### Search among crystals with the zinc-blende structure for a given volume per atom

The search is for a crystal among 11 crystals with the zinc-blende structure whose volume per atom is 11.21 Å³ within 0.70 Å³. Calculations with BLYP+D3(BJ) in the unnamed code are done for one candidate at a time.

For each candidate, the mean atomic mass is already available:

| candidate | mean atomic mass (u) |
|---|---|
| BeS | 21 |
| BAs | 43 |
| SnTe | 123 |
| HgSe | 140 |
| HgS | 116 |
| AlN | 20 |
| ZnS | 49 |
| HfN | 96 |
| GaN | 42 |
| GaP | 50 |
| BP | 21 |

Among crystals with the zinc-blende structure, mean atomic mass and volume per atom mostly rise together according to earlier results. This trend was used to pick the next candidate.

Starting with BAs, a value of 13.55 Å³ is found. To bring the result down, GaN was tried, having a lower mean atomic mass of 42 u. It gives 11.60 Å³. GaN meets the target with 11.60 Å³, after two runs.